Locating the share of Ga replaced by Al that yields a desired density for GaCuS2 (R-3m)

This section locates the share of Ga replaced by Al at which the calculated density of GaCuS2 (R-3m) equals 3.4 g/cm³, within 0.1 g/cm³. All runs use r2SCAN in the unnamed plane-wave code. Only the settings 0, 33.3, 66.7 and 100 % are admissible for the calculations.

We start at 66.7 % and obtain 3.7 g/cm³. With the result above the target and only one point available, a run at 33.3 % tests the direction. It returns 4.0 g/cm³.

Since the value moved away from the target, the search turns to 100 %, which returns 3.5 g/cm³. This lies within the tolerance, and the search ends after three runs.